On the biaxial strain in the (110) plane required for a given density of In2AsP (P-4m2)

To find the biaxial strain in the (110) plane at which In2AsP (P-4m2) has a density of 5.206 g/cm³ (within 0.006 g/cm³), I ran a series of PET-MAD-S 1.6+D3(BJ) calculations in UPET 0.3.1. Calculations can only be run at the following settings: -0.8, 0, +0.8 and +1.6 %.

At 0 %, the calculation gives 5.226 g/cm³.

At this point the result is too high. It is known that stretching a crystal usually lowers its density, so the search moves to +1.6 %. This gives 5.165 g/cm³.

Linearly, the target would be reached at about +0.52 %. The nearest setting available is +0.8 %, and it yields 5.195 g/cm³.

The target of 5.206 g/cm³ falls between the results obtained at the neighbouring settings 0 % and +0.8 %. Neither is within the tolerance, so no setting is found. The closest result is the one for +0.8 %, namely 5.195 g/cm³. A linear estimate between the two points gives about +0.52 %.